At what biaxial strain in the (001) plane does the volume per atom of HfO2 (Pnma) equal 9.515 Å³ to within 0.030 Å³? This is determined by PBEsol calculations in the unnamed code. Only the settings -2.4, -1.2, 0, +1.2 and +2.4 % can be computed.

Run 1: at 0 %, result 9.789 Å³. It is known that stretching a crystal usually gives it more volume. With the present value too high, the next run uses -1.2 % and gives 9.652 Å³. A straight line through the last two runs reaches the target at about -2.4 %. The nearest available setting is -2.4 %, which gives 9.514 Å³. With this result the target of 9.515 Å³ is reached within the tolerance, and the search stops.